**Search for a target effective hole mass among crystals that contain zinc**

The search seeks, among 12 crystals that contain zinc, one with an effective hole mass of 0.170 mₑ to within 0.030 mₑ, calculating each candidate in turn with PBEsol in GPAW. The table lists the band gap of each candidate as obtained in earlier calculations.

| candidate | structure | band gap (eV) |
|---|---|---|
| MgZnCd2O4 | Pm | 0.487 |
| Zn4TeSeS2 | Pm | 0.585 |
| MgZn2Cd3S6 | P3m1 | 1.360 |
| K2ZnCdO3 | P2_1 | 0.984 |
| Zn7CdTe4Se2S2 | Pm | 0.376 |
| ZnCd2HgS4 | Amm2 | 0.641 |
| Zn5Te2Se3 | Imm2 | 0.799 |
| ZnCd5SeS5 | P3m1 | 0.701 |
| Zr3HfZn4O12 | R3 | 3.593 |
| ZnCd3S4 | Pm | 1.099 |
| Zn2BeHgTe4 | I-42m | 1.026 |
| Rb2ZnCdH4I6O2 | P1 | 2.680 |

Among crystals that contain zinc, a larger band gap has mostly gone with a larger effective hole mass in earlier results. The choice of candidates follows this rule. The first calculation, of MgZnCd2O4, yields 0.363 mₑ. To lower the result, Zn7CdTe4Se2S2, with a smaller band gap of 0.376 eV, is calculated next: 0.192 mₑ. It is thus the crystal sought, found after two runs.